## Selecting from films with (010) faces that contain selenium by ionisation energy

Which of 9 films with (010) faces that contain selenium has an ionisation energy of 4.7 eV, within 0.1 eV? We calculate the ionisation energy with PBE in VASP, one candidate at a time. Earlier calculations give the mean nearest-neighbour distance of each candidate:

```
candidate         crystal structure    film  mean nearest-neighbour distance (Å)
Zn6Se5S(010)                     Cm   6.0 Å                                 2.39
TaNbSe3(010)                 P2_1/m   5.2 Å                                 2.54
GeSn2Te2Se(010)              P2_1/m   4.3 Å                                 2.79
SnPb2SeS2(010)                   Cm   6.4 Å                                 2.66
BiSb3Te4Se2(010)                 Cm   4.2 Å                                 2.72
AlAgSeS(010)                     Cc   8.3 Å                                 2.37
Pb6Se5S(010)                   C2/m  19.7 Å                                 2.97
Zn3TeSeS(010)                    Cm   8.2 Å                                 2.39
Mg3Zn3Se5S(010)                  Cm  12.3 Å                                 2.45
```

Earlier results on films with (010) faces that contain selenium guide the selection. Where the mean nearest-neighbour distance is larger, the ionisation energy is mostly lower. We start with Zn6Se5S(010). Its ionisation energy comes out as 5.8 eV. The result exceeds the target. We move to a larger mean nearest-neighbour distance and pick GeSn2Te2Se(010) (2.79 Å), which gives 4.7 eV. This crystal meets the target of 4.7 eV. The search ends after two runs.